The question was at which biaxial strain in the (001) plane the density of Al3InN4 (Pm) reaches 4.45 g/cm³, within 0.01 g/cm³. I answered it with PBEsol calculations in VASP 6.6.1. Keep in mind that the calculations can only be done at 0, +1, +2 and +3 %.

The run at 0 % came first, with 4.50 g/cm³. With the current value too high, and given that stretching a crystal usually lowers its density, the sensible next step was +2 %. It produced 4.39 g/cm³. Going by a straight line through the last two points, about +0.9 % should hit the target. The nearest setting, +1 %, gave 4.44 g/cm³. This lands close enough to the target of 4.45 g/cm³, and the search ended after three runs.